Task: find which of 9 sheets that contain nitrogen has an energy above the bulk of 0.21 J/m², within 0.01 J/m². The energy above the bulk is calculated for one candidate at a time with LDA in SIESTA 5.4.2. Starting point: layer spacing per candidate, from earlier calculations.

| candidate | form | layer spacing (Å) |
|---|---|---|
| NbWN2Cl2 | 2 layers | 5.44 |
| NbWI2N2 | 2 layers | 5.89 |
| BN | 5 layers | 3.11 |
| MoBiN3 | 2 layers | 4.80 |
| Zr2BrN2Cl | 3 layers | 9.30 |
| ScNbBr2N2 | 2 layers | 8.23 |
| ZrBrN | 2 layers | 8.39 |
| Hf2BrN2Cl | 2 layers | 9.23 |
| Ti2BrN2Cl | 3 layers | 9.03 |

In earlier results for sheets that contain nitrogen, layer spacings and energies above the bulk mostly moved in opposite directions: a larger layer spacing, a lower energy above the bulk. This trend guides the selection here.

Run 1: Ti2BrN2Cl, 0.24 J/m².

The value exceeds the target. Next is Hf2BrN2Cl, which has a larger layer spacing (9.23 Å). Result: 0.21 J/m².

Hf2BrN2Cl gives 0.21 J/m², which is within tolerance. The search is complete after two runs.